At which biaxial strain in the (10-10) plane does the minimum optical phonon frequency of ZnHgS2 (P3m1) come to 70.08 cm⁻¹, within a tolerance of 0.60 cm⁻¹? Calculations with Stillinger-Weber, carried out in LAMMPS, are used to answer this. Runs were possible at -1, -0.5, 0, +0.5 and +1 % only, and the discussion below is confined to these settings.

As a starting point, the calculation at 0 % gives 74.46 cm⁻¹.

This value is above the target, and a single run does not reveal in which direction the setting should change. A second calculation is therefore made at −1 %, giving 79.72 cm⁻¹.

The straight line defined by the last two results crosses the target at roughly +0.83 %. The run at +1 %, the nearest setting, gives 68.73 cm⁻¹.

With the target bracketed by the runs at 0 % and +1 %, the next setting, +0.5 %, is taken from between them. It yields 71.56 cm⁻¹.

Although the target of 70.08 cm⁻¹ falls between the results obtained for +0.5 % and +1 %, which are neighbouring settings, neither result lies within the tolerance. Of the two, +1 % comes closest, giving 68.73 cm⁻¹. A straight line drawn between the two results would meet the target at roughly +0.76 %.